## Determination of the pressure at which Zn2CdHg3O6 (P3m1) attains a specified change in volume per atom

This record addresses the following question: at which pressure does the change in volume per atom of Zn2CdHg3O6 (P3m1) reach −6.878 %, within 0.500 %? The answer is determined by calculations with PBEsol in Quantum ESPRESSO 7.5. The search is restricted to the computed settings, namely 3, 6, 9 and 12 GPa.

The first run, at 3 GPa, gives −3.025 %. A value that is too high at the outermost setting leaves only one direction open. This was the outcome of the first run, and the search continued with 9 GPa, which gave −8.187 %. Between 3 GPa and 9 GPa the result passes the target. The intermediate setting 6 GPa is therefore tried, giving −5.750 %. The search ends without a match. Settings 6 GPa and 9 GPa are neighbours, and their results bracket −6.878 %, yet both fall outside the tolerance. Linear interpolation places the target at roughly 7.4 GPa. The nearest result is that of 6 GPa, namely −5.750 %.